**Finding the biaxial strain in the (001) plane that gives Li2CdSnS4 (Pmn2_1) a chosen minimum direct gap**

Which biaxial strain in the (001) plane gives Li2CdSnS4 (Pmn2_1) a minimum direct gap of 2.387 eV within 0.020 eV? Runs with r2SCAN in the unnamed code answer this. The available settings are limited to 0, +1.2, +2.4 and +3.6 %.

First run at 0 % gives 2.465 eV. +1.2 % is tried next, as the first run, made at the outermost setting, came out too high and left settings on one side only. Result: 2.380 eV. The search is complete after two runs, as this result lies within tolerance.